**Locating the biaxial strain in the (001) plane that yields a desired density for AlCu (C2/m)**

This section locates the biaxial strain in the (001) plane at which the calculated density of AlCu (C2/m) equals 5.45 g/cm³, within 0.01 g/cm³. All runs use r2SCAN in VASP. Runs can be carried out only at 0, +0.75, +1.5 and +2.25 %, with no intermediate settings.

Starting from 0 %, the calculation gives 5.50 g/cm³. +0.75 % is chosen next because the value is too high and stretching a crystal usually lowers its density. This run gives 5.44 g/cm³. The search is complete after two runs, since this value matches the target within the tolerance.